My aim was to find the pressure for which the mean nearest-neighbour distance of CrCd2O4 (I4/mmm) comes to 1.9688 Å with an accuracy of 0.0030 Å. I did this with PET-OMat-S in UPET. I could only run the calculations at 0, 5, 10 and 15 GPa.

My first run, at 15 GPa, gave 1.9544 Å.

Because pressure usually brings the atoms closer together, and my value was too low, I tried 10 GPa next and obtained 1.9700 Å.

The result is within the tolerance, which ended the search after two runs.

If I interpolate between the runs, exactly 1.9688 Å would be reached at about 10.38 GPa.